# Search among films that contain arsenic for a target electron affinity

Calculations with PBE in Quantum ESPRESSO 7.5 are made for one candidate at a time to find which of 13 films that contain arsenic has an electron affinity of 3.88 eV to within 0.05 eV.

The band gap of each candidate is known from earlier calculations and is listed below.

| candidate | crystal structure | film | band gap (eV) |
|---|---|---|---|
| Ga2In3As4P(100) | Imm2 | 8.4 Å | 0.9 |
| GaIn4Sb3As2(11-20) | R3m | 6.8 Å | 0.4 |
| B2AsN(010) | Cm | 7.0 Å | 0.5 |
| K4BeAsP(11-20) | R3m | 11.3 Å | 0.5 |
| Ga3AsP2(110) | – | 12 Å, As at the surface | 1.1 |
| Ga3Sb2As(11-20) | P3m1 | 4.3 Å | 1.1 |
| Al3As2P(010) | Imm2 | 6.0 Å | 0.5 |
| Ga6AsP5(100) | C2 | 11.8 Å | 1.1 |
| Ga2AsN(11-20) | R3m | 5.5 Å | 0.3 |
| Ga3AsPN(11-20) | P3m1 | 3.7 Å | 2.2 |
| Ga2In2AsP3(11-20) | R3m | 4.1 Å | 1.8 |
| In4AsP2N(11-20) | R3m | 4.1 Å | 1.5 |
| Al4GaAs2P3(100) | Imm2 | 7.9 Å | 1.3 |

In earlier results for films that contain arsenic, band gaps and electron affinities mostly moved in opposite directions: a larger band gap, a smaller electron affinity. This trend guides the selection here.

The first candidate is Ga3AsPN(11-20). Its electron affinity comes out as 3.43 eV.

Too low. Moving to a smaller band gap, Ga2In2AsP3(11-20) (1.8 eV) is calculated and yields 3.61 eV.

This is too low, so a crystal with a smaller band gap is next: In4AsP2N(11-20), with 1.5 eV. It gives 3.85 eV.

The search ends here with this crystal. Total: three runs.